We look for the biaxial strain in the (110) plane at which the electronic permittivity of RbKIBr (P4/mmm) reaches 2.728, within 0.004, and answer this with PBEsol calculations in VASP. We restrict the search to -1.6, -0.8, 0, +0.8 and +1.6 %, since the setup allows runs at these settings only.

We begin with a run at 0 %, which gives 2.749. This is too high, and one run does not show which way to go, so we make a second run at −1.6 %. It gives 2.792. The last two runs define a straight line that meets the target at roughly +0.78 %. We take +0.8 %, the nearest available setting, and obtain 2.728. This is within the tolerance, so the search ends.